This search covers 8 films with (11-20) faces. The target is an ionisation energy of 5.1 eV, within 0.1 eV, and each candidate gets its own revPBE+D3(BJ) run in CP2K 2026.2. The relaxed structures come from PBEsol.

The table lists the band gap of each candidate from earlier calculations.

```
candidate	crystal structure	film	band gap (eV)
ZnSiN2(11-20)	P3m1	6.1 Å	1.38
NaBiS2(11-20)	R-3m	12.0 Å	1.66
InGaZnO4(11-20)	R3m	5.0 Å	1.26
CdTe(11-20)	wurtzite	4.6 Å	2.63
GaIn3AsN3(11-20)	P3m1	5.4 Å	0.18
MgO(11-20)	wurtzite	9.9 Å	3.11
MgZnCd2S4(11-20)	P3m1	4.0 Å	2.96
AlGa2In2P5(11-20)	R3m	6.0 Å	0.59
```

Earlier results for films with (11-20) faces show that a larger band gap mostly goes with a higher ionisation energy. This guides the choice.

First candidate: InGaZnO4(11-20), with 5.7 eV.

The value is above the target. We move to a smaller band gap and try GaIn3AsN3(11-20) (0.18 eV), which gives 4.7 eV.

The linear estimate is a band gap of about 0.61 eV. The closest remaining candidate is AlGa2In2P5(11-20), at 0.59 eV, which gives 5.3 eV.

The search ends without a match. The results so far and the search rule point to a band gap between 0.18 eV and 0.59 eV. No untried candidate lies in that range. The closest result was for AlGa2In2P5(11-20), at 5.3 eV.